Search among crystals of space group R3m for a wanted minimum direct gap

Calculations with LDA (GPAW) were run on one candidate after the other to find which of 8 crystals of space group R3m has a minimum direct gap of 1.53 eV, with a tolerance of 0.04 eV. Before these calculations, the structures had been relaxed with r2SCAN+D3(BJ).

Below, the candidates are listed together with their mean atomic mass, which is known beforehand.

| candidate | mean atomic mass (u) |
|---|---|
| InTe | 121.21 |
| HgSnSe2 | 119.31 |
| GaSe | 74.35 |
| MoSeS | 68.99 |
| GaTe | 98.66 |
| InS | 73.44 |
| GaS | 50.89 |
| WSeS | 98.29 |

The choice of candidates was guided by earlier results for crystals of space group R3m, in which those with a higher mean atomic mass mostly show a smaller minimum direct gap.

The search opens with GaSe, whose minimum direct gap comes out at 0.74 eV. Since the value falls short, a candidate with a lower mean atomic mass comes next. That is GaS (50.89 u), which gives 1.52 eV. Hence this crystal is the one being looked for, and no further candidates need to be examined.